Crystals that contain phosphorus: identification of a crystal with a target maximum zone-centre phonon frequency without LO shift

To identify a crystal with a maximum zone-centre phonon frequency without LO shift of 723.0 cm⁻¹ (tolerance 20.0 cm⁻¹) among 13 crystals that contain phosphorus, candidates were calculated sequentially with PET-MAD-S 1.6 in UPET 0.3.1. For all candidates the mean atomic mass is available in advance:

| candidate | structure | mean atomic mass (u) |
|---|---|---|
| AlIn6P7 | R3m | 67 |
| Hg2GeSnSb3P | P1 | 124 |
| In2AsP | Pm | 84 |
| GaIn2P3 | Cmcm | 65 |
| B2PN | P-4m2 | 17 |
| MoP | WC type | 63 |
| LaCuPCl | R3m | 67 |
| AlIn5P6 | P-4m2 | 66 |
| Ba2Li2AsP | Pmm2 | 66 |
| Ga2SnPbAs2P2 | Cm | 85 |
| Al3SbPN | P3m1 | 41 |
| Sr2Y2P2C | P-6m2 | 61 |
| InBAsP | P3m1 | 58 |

For crystals that contain phosphorus, earlier results indicate that a higher mean atomic mass mostly goes with a lower maximum zone-centre phonon frequency without LO shift. The next candidate is chosen on this basis.

Starting with Sr2Y2P2C, the result is 415.5 cm⁻¹. Below target. Next is B2PN, with a lower mean atomic mass (17 u). Result: 932.4 cm⁻¹. A linear estimate from the last two results gives a mean atomic mass of roughly 35 u. The closest remaining candidate is Al3SbPN (41 u), with a result of 712.7 cm⁻¹. This meets the target of 723.0 cm⁻¹, so the search ends with this crystal after three runs.